The share of Al replaced by Ga is sought at which the Debye temperature of AlAs (zinc blende) comes to 351 K, to within 3 K. Runs use PBE with GPAW. Calculations are available only at 0, 25, 50, 75 and 100 %.

Starting at 0 %, the run gives 384 K. A value above the target at the end of the range leaves only one direction open. The run with 50 % comes next and gives 350 K. This satisfies the tolerance. No more settings are tried.